Which of 11 crystals of three elements has a formation energy of −2.03 eV/atom, within 0.10 eV/atom? The formation energy is calculated with PBEsol in CP2K 2026.2, one candidate at a time.

The mean atomic mass of each candidate is already known and is listed below.

```
candidate  structure  mean atomic mass (u)
Ta3NbP4         Pmmm                    95
BaCu2As2      I4/mmm                    83
AlGaO3           R-3                    29
SrMgCl4       P4/mmm                    42
HfGeO4        P2_1/m                    53
ZrGeO4         I-4m2                    38
Sn2Sb2O7       Fd-3m                    54
V4CN3           Cmmm                    32
Li5ReO6         C2/m                    26
TaW2Mo          Cmm2                   161
Si7Ge3Sn2       P3m1                    54
```

Since earlier results for crystals of three elements mostly pair a higher mean atomic mass with a higher formation energy, the candidates are chosen accordingly. A first calculation for TaW2Mo gives −0.07 eV/atom. Above the target, the search moves to a lower mean atomic mass and takes BaCu2As2 (83 u). This gives −0.50 eV/atom. The result exceeds the target. The next candidate therefore has a lower mean atomic mass: Li5ReO6 (26 u), which gives −2.10 eV/atom. With a result inside the tolerance, this is the crystal sought, found after three runs.